We used VASP with PBEsol to work out which biaxial strain in its plane gave CdGeI6 (single layer) an ionisation energy of 6.011 eV, allowing 0.007 eV either way. Only the settings -0.8, 0, +0.8 and +1.6 % are admissible for the calculations.

At 0 %, the starting point, the calculation gave 6.061 eV.
The value was above the target, but a single point did not show the direction, so we tried +0.8 % next and got 6.109 eV.
The linear estimate from the last two runs put the target at about −0.83 %, so we went to −0.8 %, the nearest available setting. That gave 6.008 eV.
This was close enough to 6.011 eV, so no further runs were needed.

For reference, this is every run we made, listed in the order we made them.

| strain (%) | ionisation energy (eV) |
|---|---|
| 0 | 6.061 |
| 0.8 | 6.109 |
| −0.8 | 6.008 |